Search over biaxial strain in its plane for a wanted film height of GeBi2Te4 (single layer)

For GeBi2Te4 (single layer), the biaxial strain in its plane was sought at which the film height equalled 11.04 Å to within 0.02 Å. The runs used MACE-MPA-0 in MACE. The set of settings at which runs could be made was restricted to -1, 0, +1 and +2 %.

At −1 %, the first run gave 11.42 Å. A value that was too high came from the first run, which had used the setting at the end of the range. The search therefore continued with 0 % on the only side left, and this run gave 11.29 Å. Following a straight line through the last two points, the target was expected at about +1.9 %. The next run, at +2 %, gave 11.04 Å. This met the tolerance, and no further runs were needed. In total, three runs were made.